Effective hole mass across crystals that contain lithium: looking for a match

Using PBEsol in VASP 6.6.1, I compute the effective hole mass of one candidate after another among 12 crystals that contain lithium until one is at 3.075 mₑ to within 0.100 mₑ.

Earlier calculations give the following band gaps for the candidates:

```
candidate         structure  band gap (eV)
LiMnPO4                Pnma          1.966
CaLiGeHO4              P2_1          3.896
K7LiS4                P-43m          2.307
Li4TaNb2BiO12            R3          1.952
LiBiSe2                R-3m          0.900
BaLiBi             P6_3/mmc          0.430
Li4ZrO4                Cmcm          4.379
LiZnP          half-Heusler          1.151
NaLi2O3                Amm2          1.934
LiY3Te2S3             P-62m          1.516
Cs2KLiCl4              P4mm          3.872
LiGaC          half-Heusler          0.932
```

I go by a trend among crystals that contain lithium: a larger band gap usually comes with a larger effective hole mass. First run: Li4TaNb2BiO12, with an effective hole mass of 2.491 mₑ. That is too low, so next is a crystal with a larger band gap: K7LiS4, at 2.307 eV. It gives 3.082 mₑ. Good enough: this crystal meets the target, and it took two runs.